Which of the crystals that contain germanium has the wanted Debye temperature

Which of 12 crystals that contain germanium has a Debye temperature of 406.46 K, within 8.00 K? We calculate the Debye temperature for one candidate at a time, using PET-OMat-S in UPET.

The following table gives the mean nearest-neighbour distance of every candidate, taken from earlier calculations.

| candidate | mean nearest-neighbour distance (Å) |
|---|---|
| Nb4Co4SiGe3 (P-43m) | 2.4599 |
| FeNiGe2 (P6/mmm) | 2.4686 |
| Si5Ge5SnC (Cm) | 2.2677 |
| Si9Ge2Sn (Cm) | 2.3922 |
| V2GePb (Pmmm) | 2.7075 |
| LaCoNiGe2 (P4/nmm) | 2.5491 |
| CaY2Ge2 (P4/mbm) | 2.8676 |
| CoPd3Si2Ge2 (P4mm) | 2.4886 |
| Mn2AlCo4Ge (P4/nmm) | 2.4630 |
| ZrFe6Ge4 (R-3m) | 2.5014 |
| Mn2CoCuGeSn (P3m1) | 2.5236 |
| TaNiGe (P6_3mc) | 2.4877 |

I used a trend from earlier results for crystals that contain germanium. In these, a larger mean nearest-neighbour distance mostly comes with a lower Debye temperature.

The search begins with CoPd3Si2Ge2. Its Debye temperature is 344.09 K. The result is below the target. The next candidate should have a smaller mean nearest-neighbour distance. We choose Si9Ge2Sn, at 2.3922 Å. It gives 467.44 K. The last two results give a linear estimate of about 2.4399 Å for the mean nearest-neighbour distance. Among those left, Nb4Co4SiGe3 is nearest, at 2.4599 Å. It gives 462.41 K. This is too high. So we pick a crystal with a larger mean nearest-neighbour distance: FeNiGe2, with 2.4686 Å. It gives 406.97 K. This result is within the tolerance, so the search is over. This is the crystal we wanted.